We screen 13 films that contain carbon for a work function of 4.7 eV, allowing 0.1 eV, with sequential LDA calculations in SIESTA.

Earlier calculations give the following values of mean nearest-neighbour distance for the candidates.

```
candidate        crystal structure                    film  mean nearest-neighbour distance (Å)
Zr9Si4C2(100)                    –  11 Å, C at the surface                               2.3959
Si3C(11-20)                   P3m1                  10.1 Å                               1.9946
TaC(001)                 rock salt                  17.9 Å                               2.1722
HfTaC2(110)                 P4/mmm                   6.8 Å                               2.1899
Ta2NbCN2(10-10)                  –   9 Å, C at the surface                               2.0419
Ti2C(110)                    Fd-3m                   6.4 Å                               2.0534
NbVC(11-20)                   P3m1                   4.5 Å                               2.0051
Zr3CN2(001)                   Immm                   9.9 Å                               2.2113
NbC(110)               zinc blende                   6.8 Å                               2.0214
Hf4CN(100)                    Cmmm                   7.6 Å                               2.1949
Ta2VCN2(010)                  Amm2                  17.8 Å                               1.9656
SiC(10-10)               NiAs type                   9.9 Å                               1.9866
GeSn2C(11-20)                 P3m1                   5.9 Å                               2.1816
```

The choice of candidates follows a trend seen in earlier results for films that contain carbon. In these, a larger mean nearest-neighbour distance usually comes with a smaller work function.

The first candidate is SiC(10-10), whose work function comes out at 6.1 eV. The result lies above the target, which points to GeSn2C(11-20) with its larger mean nearest-neighbour distance of 2.1816 Å. It yields 4.3 eV. A straight line through the last two results puts the target at a mean nearest-neighbour distance of about 2.1383 Å. Of the remaining candidates, TaC(001) comes closest (2.1722 Å) and gives 3.8 eV. The rule of thumb fails for TaC(001), whose result lies further from the target. The mean nearest-neighbour distance alone thus does not determine the result, and we continue. Since the result is too low, the next candidate has a smaller mean nearest-neighbour distance. Ti2C(110) (2.0534 Å) gives 3.7 eV. The result for Ti2C(110) moves away from the target, against the rule of thumb, so the mean nearest-neighbour distance is not all that counts. We continue the search. To bring the value up, we move to Si3C(11-20), which has a smaller mean nearest-neighbour distance (1.9946 Å). Its result is 4.7 eV. This crystal fulfils the criterion, which concludes the search.